We want the biaxial strain in the (10-10) plane at which BaTiSi3O9 (P-6c2) has a mean nearest-neighbour distance of 1.7251 Å, to within 0.0005 Å. The runs use r2SCAN in VASP. The available settings are -1, -0.5, 0, +0.5 and +1 %. There are no runs at any other setting.

At 0 %, the result is 1.7233 Å.

Current value: too low. The physics says that stretching a crystal usually moves its atoms apart, so the next setting is +0.5 %, and it yields 1.7251 Å. That is close enough to 1.7251 Å, within the tolerance, so the search ends after two runs.